Calculations with optB88-vdW in CP2K 2026.2 were used to find which of 8 films that contain scandium has an ionisation energy of 3.830 eV, within 0.100 eV. We calculated one candidate at a time. Structural relaxation was carried out earlier with a separate method, PBEsol. Earlier calculations provide the band gap for every candidate. These values are given in the following table.

| candidate | crystal structure | film | band gap (eV) |
|---|---|---|---|
| Sc2Al3B5N10(11-20) | – | 7 Å, Sc at the surface | 1.91 |
| CsScF4(100) | I-4m2 | 4.1 Å | 5.98 |
| ScAlN2(11-20) | R-3m | 9.1 Å | 0.97 |
| Sc2AlIn2N5(010) | Imm2 | 9.1 Å | 1.11 |
| ScGaN2(10-10) | R-3m | 5.4 Å | 0.93 |
| YSc3InN5(010) | Imm2 | 4.6 Å | 1.14 |
| ScInO3(001) | C2/m | 6.6 Å | 2.66 |
| Y2Sc3N5(010) | Immm | 9.3 Å | 0.18 |

The search is guided by a trend seen in earlier results for films that contain scandium. In these, a larger band gap is mostly accompanied by a higher ionisation energy. The first calculation, for ScAlN2(11-20), gave 4.079 eV. The value was too high. The next candidate, ScGaN2(10-10), has a smaller band gap of 0.93 eV, and it gave 3.859 eV. It is therefore the crystal that was looked for. The search required two runs.